The volume per atom of Ca2ZnCl2O2 (I4/mmm) was to be brought to 15.08 Å³, within 0.10 Å³, by choosing the pressure. Each run used PET-OMAD-S in UPET 0.3.1. Runs were possible only at 0, 5, 10 and 15 GPa.

The first run, at 0 GPa, gave 16.01 Å³. It is known that pressure lowers the volume per atom. Because the current value was too high, 5 GPa was chosen next. It gave 15.03 Å³. The result fell inside the tolerance, so no further runs were made. The search took two runs.